Which thickness of a film with (10-10) faces gives GaP (wurtzite) the right minimum direct gap

Here we're looking for the thickness of a film with (10-10) faces that gives GaP (wurtzite) a minimum direct gap of 1.503 eV, within 0.006 eV. The calculations are done with PBE in VASP. We can only run it at 6.7, 10.1, 13.5 and 16.8 Å, so those are the settings to pick from.

We start at 6.7 Å and get 1.628 eV.

Here the first run already used the outermost setting and landed too high. With only one side left to try, we take 13.5 Å, and the result is 1.502 eV. That's within the tolerance of the target, so we can stop here.